One at a time, 15 crystals that contain antimony are calculated with PET-MAD-S 1.6+D3(BJ) in UPET 0.3.1 until one reaches a maximum zone-centre phonon frequency without LO shift of 426.9 cm⁻¹, within 10.0 cm⁻¹. Earlier calculations provide these volumes per atom for the candidates:

| candidate | volume per atom (Å³) |
|---|---|
| Bi3SbSe6 (R3m) | 28.3 |
| Al6Sb2As3P (Pmm2) | 24.2 |
| Ga4SbAs2P (Cm) | 23.2 |
| KLiSb2F12 (R-3m) | 17.9 |
| ScBi2SbTe6 (R3m) | 33.0 |
| Ga3In2SbAs4 (I-4m2) | 25.7 |
| Sb2Te2Se (Cm) | 31.1 |
| SnPbSbP (R3m) | 36.1 |
| Sb2S3 (Pnma) | 24.5 |
| BiSb3Te3S3 (Cm) | 29.1 |
| Mg3Sb2 (P-3m1) | 25.5 |
| AlGa2Sb3 (Imm2) | 28.6 |
| AuSbF4 (Cmmm) | 18.0 |
| NaHgSb (P6_3/mmc) | 28.6 |
| AlGaIn2Sb4 (Pmm2) | 31.5 |

Among crystals that contain antimony, earlier results link a larger volume per atom to a lower maximum zone-centre phonon frequency without LO shift in most cases. The search uses this.

The first run, on Mg3Sb2, yields 256.0 cm⁻¹. A smaller volume per atom should raise the result, so AuSbF4 (18.0 Å³) follows and gives 430.4 cm⁻¹. With this result, the crystal sought is found after two runs.